For Si3Sn (P3m1), we look for the biaxial strain in the (0001) plane that gives an elastic constant C12 of 45.57 GPa, accepting a deviation of 2.00 GPa. The runs are done with Quantum ESPRESSO 7.5 at the PBEsol level. For this question, only the settings -2, -1, 0, +1 and +2 % are open to us in the runs.

The first run, at 0 %, gives 55.06 GPa. The value is above the target. A single run does not show the direction, so we try +1 % next and obtain 46.18 GPa. With this, the target of 45.57 GPa is met within the tolerance, and the search stops.